For InAs (zinc blende), the share of In replaced by Ga is sought at which the volume per atom comes to 28.2 Å³, with a tolerance of 0.3 Å³. The runs are PET-OMAD-S calculations performed in UPET. Only the settings 0, 25, 50, 75 and 100 % are accessible to the calculations.

Starting at 50 %, the calculation returns 25.4 Å³.

This is below the target. To establish which way the value changes, a second run is made at 0 %, with the result 28.3 Å³. This value meets the target of 28.2 Å³ within the tolerance, and no further run is needed.